The task is to find a pressure for Ni (fcc). At that pressure, the product of resistivity and mean free path should be 3.825 ×10⁻¹⁶ Ω m², within 0.006 ×10⁻¹⁶ Ω m². Calculations with PBEsol in Quantum ESPRESSO answer this. The settings at which a calculation may be performed are restricted to 0, 3, 6 and 12 GPa.

A first calculation at 0 GPa gives 3.862 ×10⁻¹⁶ Ω m².

The first value was too high. It came from a setting at the end of the range. Every other setting lies on the same side. We try 3 GPa and get 3.825 ×10⁻¹⁶ Ω m².

The target is 3.825 ×10⁻¹⁶ Ω m², and this is within the tolerance. We stop here.